This search determines which of 14 crystals that contain magnesium reaches a minimum direct gap of 1.731 eV within 0.100 eV. The minimum direct gap is obtained with PBEsol in Quantum ESPRESSO 7.5, for one candidate per run. Structural relaxation was performed separately, with PBE.

The following table gives the mean atomic mass of every candidate, which is available in advance.

```
candidate   structure  mean atomic mass (u)
MgF2           rutile                  20.8
MgZn2O3        Cmc2_1                  33.8
MgZnSe2          R-3m                  61.9
MgMoH2O5          P-1                  22.5
MgZnSeS          P3m1                  50.2
MgPbTeSe         P3m1                 109.5
Mg3ZnO4         P-43m                  25.3
SrMg2N2         P-3m1                  32.8
MgHf2O5          Cmcm                  57.7
MgO          wurtzite                  20.2
MgZn5Cd2S8       P3m1                  52.0
Mg3TeSeS         P3m1                  51.9
MgZnSe2         P-4m2                  61.9
Mg3Cd5SeS7        R3m                  58.6
```

Earlier results for crystals that contain magnesium show that those with a higher mean atomic mass mostly have a smaller minimum direct gap. This guides the choice of candidates.

The search begins with MgZn2O3, which gives 1.285 eV. The value is too low. Mg3ZnO4, with its lower mean atomic mass of 25.3 u, is calculated next and yields 2.570 eV. Assuming a linear relation between the last two points gives 30.8 u. The remaining candidate closest to this in mean atomic mass is SrMg2N2 (32.8 u). Its value is 1.669 eV. This crystal meets the criterion, which concludes the search.